This study identifies, by calculation, the strain along [110] under uniaxial stress required for the volume per atom of TaMnAlCo (F-43m) to equal 13.048 Å³ within 0.007 Å³. All runs use PBE as implemented in VASP. The settings considered here are limited to -0.75, 0, +0.75 and +1.5 %.

The search begins at 0 %, where the value is 13.099 Å³.

The result to date is too high. It is established that stretching a crystal usually gives it more volume, so the search continues with -0.75 %, for which a value of 13.052 Å³ is obtained. Agreement with 13.048 Å³ is thus achieved within the tolerance, concluding the search after two runs.